# A crystal with a set density among crystals that contain oxygen

One at a time, 9 crystals that contain oxygen are calculated with r2SCAN+D4 in VASP until one reaches a density of 7.1 g/cm³, within 0.3 g/cm³. The table lists the known mean atomic mass of each candidate.

| candidate | mean atomic mass (u) |
|---|---|
| CdO (rock salt) | 64 |
| MgO (zinc blende) | 20 |
| LiBiO3 (R-3) | 53 |
| Bi2SO2 (I4/mmm) | 96 |
| AlNO4 (I-4) | 17 |
| Al4CO4 (Cmc2_1) | 20 |
| MgZnO2 (C2/m) | 30 |
| Bi2SeO2 (I4/mmm) | 106 |
| BiClO (P4/nmm) | 87 |

The choice draws on earlier results for crystals that contain oxygen: there, a higher mean atomic mass usually comes with a higher density.

For Al4CO4, the first candidate, the density comes out as 2.8 g/cm³.

Too low, so the search moves to a higher mean atomic mass and takes CdO (64 u), which yields 8.2 g/cm³.

Drawing a straight line through the two latest points gives a mean atomic mass near 55 u, so LiBiO3 (53 u) is next. It gives 7.2 g/cm³.

This is the crystal the search was looking for.